**Which pressure gives ZrHfSiO6 (P2) the density we want?**

In this exercise, we look for the pressure at which ZrHfSiO6 (P2) has a density of 3.590 g/cm³, to within 0.004 g/cm³. The calculations use PBEsol in Quantum ESPRESSO. The available runs cover 0, 0.5, 1, 1.5 and 2 GPa, and no other settings.

The first run, at 1.5 GPa, gives 3.566 g/cm³.

At this point the result is too low, and pressure raises the density. The search therefore continues with 2 GPa, which yields 3.587 g/cm³. This is within the tolerance, so the search ends here.